We want to find the biaxial strain in the (010) plane at which ZnSiO3 (C2/m) has a density of 4.89 g/cm³, give or take 0.01 g/cm³. To get there we run CHGNet 0.3.0 calculations in the chgnet package. The list of possible settings is short: -2.4, -1.6, -0.8 and 0 %. Nothing outside that list can be run.

We begin at 0 %, which gives 4.78 g/cm³. The result is too low. It helps to recall that stretching a crystal usually lowers its density. Following that, we try -1.6 %, which gives 4.88 g/cm³. Close enough, so no further runs are needed.